We search 11 crystals that contain aluminium for a band gap of 0.9 eV, within 0.1 eV, using DD-r2SCANH calculations in VASP, one candidate after another. Before these calculations, the structures had been relaxed with another method, r2SCAN.

Below, the known mean atomic mass of each candidate is listed:

```
candidate        structure  mean atomic mass (u)
ZrAlAu        half-Heusler                   105
Al2CO                I-42d                    20
Mg2AlCuTe4           I-42m                    81
Al2InAs3             I-4m2                    66
AlAgSiTe2Se2            C2                    82
Al2In3P5               R3m                    55
AlAgSiSe4              I-4                    68
Al2InP3              I-4m2                    44
AlAgSiTe4              I-4                    96
AlIn4As2P3             R3m                    73
Al2O3                 R-3c                    20
```

Among crystals that contain aluminium, earlier results show that a higher mean atomic mass mostly goes with a smaller band gap. We use this to choose the next candidate.

As a first candidate, AlAgSiTe2Se2 gives 2.8 eV. Since the result is too high, we pick a crystal with a higher mean atomic mass, namely ZrAlAu (105 u), and get 0.9 eV. This crystal matches the target of 0.9 eV within the tolerance, so it is the one we were looking for.